The task: among 11 crystals that contain silver, find one with a band gap of 4.8 eV, within 0.2 eV. Each candidate takes a G0W0@PBEsol calculation in VASP, run one after another. The crystal structures were relaxed beforehand with another method, r2SCAN.

For guidance we use the mean atomic mass, which is known for all candidates:

| candidate | structure | mean atomic mass (u) |
|---|---|---|
| AgSiBO4 | I-4 | 30.11 |
| AgSnBO4 | I-4 | 43.06 |
| AgRu | CsCl type | 104.47 |
| Ag3PS4 | I-42m | 60.35 |
| AlAg | WC type | 67.43 |
| AgPt | CsCl type | 151.48 |
| AlGa2Ag3O6 | C2/m | 48.84 |
| AgGeBO4 | I-4 | 36.47 |
| AgP2 | P2_1/c | 56.61 |
| NaAgH2S2 | Pm | 32.83 |
| Ag3AsS4 | I-42m | 65.85 |

We can use a trend from earlier results: in crystals that contain silver, a higher mean atomic mass usually comes with a smaller band gap.

1. Candidate one is Ag3PS4, and its band gap is 1.9 eV.
2. Too low. We pick a crystal with a lower mean atomic mass, AgSiBO4 (30.11 u), and get 4.9 eV.

So this is the crystal we wanted, found after two runs.